The question considered here is which of 10 crystals that contain platinum reaches a density of 11.8 g/cm³ to within 0.4 g/cm³. Calculations in GPAW with PBEsol address it, candidate by candidate. For all candidates, the mean atomic mass is known in advance and is given below.

\begin{tabular}{lrr}
\hline
candidate & structure & mean atomic mass (u) \\
\hline
CoNi2Pt3Si3 & P3m1 & 94 \\
Co2PtSi3 & P4/mmm & 66 \\
PtSe & P4\_2/m & 137 \\
ZnPtF6 & R-3 & 47 \\
Pt2Si & Pnma & 139 \\
CoNiPt2Si4 & Pm & 78 \\
RbNaPtI6 & F-43m & 118 \\
YPtBi & half-Heusler & 164 \\
ZrPt & CsCl type & 143 \\
ScPt5 & P6/mmm & 170 \\
\hline
\end{tabular}

As earlier results for crystals that contain platinum show, those with a higher mean atomic mass mostly have a higher density as well, and this relationship informs the order in which candidates are examined.

The first candidate is ZnPtF6, with a density of 6.3 g/cm³. Since the result falls short of the target, the next candidate is chosen with a higher mean atomic mass. This is RbNaPtI6, with a mean atomic mass of 118 u, and its calculation yields 5.2 g/cm³. The result for RbNaPtI6 moved away from the target, contrary to the rule of thumb, which shows that the mean atomic mass is not the only factor. Since the result falls short of the target, the next candidate is chosen with a higher mean atomic mass. This is ScPt5, with a mean atomic mass of 170 u, and its calculation yields 16.4 g/cm³. A linear estimate from the last two results puts the target near a mean atomic mass of 149 u. The closest remaining candidate is ZrPt (143 u), which yields 13.1 g/cm³. The straight line defined by the last two results reaches the target at a mean atomic mass of approximately 132 u. The next calculation is therefore made for PtSe, whose mean atomic mass of 137 u is closest, and gives 11.7 g/cm³. This crystal is therefore the one that was sought, and the search ends after five runs.